For SiC (wurtzite), the pressure is sought at which the lattice parameter a comes to 3.070 Å, with a tolerance of 0.004 Å. Each run uses optB88-vdW as implemented in VASP 6.6.1. The available runs are restricted to the settings 0, 5, 10 and 20 GPa.

The first run, at 0 GPa, gives 3.092 Å. The last value was too high. Because pressure usually shortens the lattice parameters, the search continued at 10 GPa, where the value is 3.048 Å.

From the last two runs, a linear estimate puts the target at approximately 5.0 GPa. The next run is therefore at 5 GPa, the nearest setting available, and gives 3.069 Å. This lies within the tolerance, and the search is complete after three runs.